## The mean nearest-neighbour distance of crystals of three elements and the choice of a crystal

The search covers 12 crystals of three elements, with a mean nearest-neighbour distance of 2.52 Å, within 0.03 Å, as the aim. One candidate at a time is calculated with SCAN+rVV10 in VASP.

The mean atomic mass of each candidate is already known and is listed below.

```
candidate  structure  mean atomic mass (u)
Al3AsP2        I-4m2                  36.3
HfCdO3           R-3                  67.8
Hg2SeS         P-4m2                 128.1
AlAgS2          R-3m                  49.7
YGaO3           R-3c                  41.3
ZrTiS6            Pm                  41.4
LaVO4       I4_1/amd                  42.3
GaIn3As4       P-43m                  89.2
HgSnS2          P3m1                  95.9
AuPd2Sn       P4/mmm                 132.1
CsNbO3          P4mm                  54.8
ZrSn3Se8       P-3m1                  89.9
```

Among crystals of three elements, a higher mean atomic mass has mostly come with a larger mean nearest-neighbour distance in earlier results, which guides the selection.

The first candidate is YGaO3, with a mean nearest-neighbour distance of 2.01 Å. Since the result is too low, HgSnS2 is taken next, with its higher mean atomic mass of 95.9 u. It gives 2.81 Å. A straight line through the two latest results suggests a mean atomic mass near 76.1 u. The remaining crystal closest to it is HfCdO3 (67.8 u), with a result of 2.06 Å. A straight line through the last two results puts the target at a mean atomic mass of about 85.0 u. Of the crystals left, GaIn3As4 comes nearest, at 89.2 u, and gives 2.53 Å. The crystal sought is thus found, its value meeting the target of 2.52 Å within the tolerance.